# Finding the strain along [0001] under uniaxial stress that gives Cs2HF (R-3m) a chosen band gap

Our question: at what strain along [0001] under uniaxial stress does the band gap of Cs2HF (R-3m) reach 3.134 eV, within 0.008 eV? We answer it with WC calculations in Quantum ESPRESSO 7.5. A note on structures. These were relaxed with PBE before the calculations here. We can only run the calculation at a fixed set of settings. These are -1.2, 0, +1.2 and +2.4 %.

The first run is at +2.4 %. It gives 3.027 eV. The first run sat at the edge of the available settings. Its result was too low, so every remaining candidate lies on one side. We try 0 % and get 3.112 eV. We are closer, yet not there. Going further, to -1.2 %, we get 3.154 eV. The search ends without a match. Settings -1.2 % and 0 % are neighbours, and the target of 3.134 eV falls between their results. Neither result is close enough. The nearer one is -1.2 %, at 3.154 eV. Drawing a straight line between them, we would expect the target at about -0.6 %.